The aim was to find the biaxial strain in the (001) plane at which the volume per atom of Hf3TiO8 (C222) reached 13.65 Å³, within 0.02 Å³. This was determined by calculations with PBE in VASP. The calculations were restricted to -1, 0, +1 and +2 %, and no other settings were available.

A first calculation was carried out at 0 % and gave 13.54 Å³.

The current value was too low, and because stretching a crystal usually gives it more volume, the search turned to the side this implied. At +2 % the result was 13.75 Å³.

A straight line through the last two results reached the target at about +1.0 %. The nearest available setting was +1 %, which gave 13.64 Å³.

This met the target of 13.65 Å³ within the tolerance, and no further runs were made.